r2SCAN-L calculations with VASP locate the shear strain between [110] and [001] giving CaO (rock salt) a minimum direct gap of 4.21 eV (tolerance 0.01 eV). Calculations are available only at 0, +1.8, +3.6 and +5.4 %.

The run at 0 % returns 4.24 eV. An end setting was tried first, and its result exceeded the target. Settings on one side are left, so +3.6 % is run next, yielding 4.17 eV. From a straight line through the last two points, the target lies near +1.5 %. The run at +1.8 %, closest to it, yields 4.21 eV. This is within tolerance, and the search ends.